**Screening crystals of space group Imm2 that contain platinum by their density of states near the Fermi level**

Our goal is a density of states near the Fermi level of 0.30 states/eV per atom, within 0.02 states/eV per atom, and the candidates are 14 crystals of space group Imm2 that contain platinum. Each is calculated separately with PBE using VASP.

Each candidate's mean atomic mass, known beforehand, appears in the table that follows.

| candidate | mean atomic mass (u) |
|---|---|
| Hf2CoPt2Si4 | 102 |
| PtGe3Se2S2 | 79 |
| SrTiGa2Pt2 | 111 |
| GdZn2AgPt2 | 131 |
| AlCuPt | 95 |
| La2AlPtGe2 | 108 |
| Al2CoPt2 | 101 |
| VNiPt | 102 |
| FeNiPt | 103 |
| CoNiPt | 104 |
| CoNiPtSi6 | 53 |
| La2AlPtPb2 | 152 |
| La2AlPtSi2 | 93 |
| Ca2MgPdPt | 81 |

Since earlier results for crystals of space group Imm2 that contain platinum show that a higher mean atomic mass mostly goes with a higher density of states near the Fermi level, the mean atomic mass of each candidate serves as a guide in choosing which one to try.

Our first calculation is for La2AlPtPb2, and it returns a density of states near the Fermi level of 0.67 states/eV per atom. Because the last value is too high, the next candidate should have a lower mean atomic mass. SrTiGa2Pt2, at 111 u, is chosen and yields 0.69 states/eV per atom. The result for SrTiGa2Pt2 moved away from the target, against the rule of thumb, so the mean atomic mass is clearly not all that counts. The search continues nonetheless. Being above the target, the result points toward a lower mean atomic mass, so we calculate Ca2MgPdPt (81 u) and find 0.43 states/eV per atom. That result is too high, so a crystal with a lower mean atomic mass comes next: PtGe3Se2S2, whose mean atomic mass is 79 u. It gives 0.29 states/eV per atom. Because this result meets the target of 0.30 states/eV per atom within the tolerance, this crystal is the one the search was after.